At which share of Zn replaced by Cd does the density of ZnS (zinc blende) reach 4.05 g/cm³, within 0.03 g/cm³? Calculations with TPSS in VASP should answer this. Calculations can be done at 0, 25, 50, 75 and 100 % and at no other setting.

At 25 %, the result is 4.24 g/cm³. The value is above the target. To see which way the setting acts, we try 50 % and get 4.39 g/cm³. That moved the wrong way. We switch to the other side and try 0 %, which gives 4.06 g/cm³. Close enough to the target of 4.05 g/cm³. The search ends after three runs.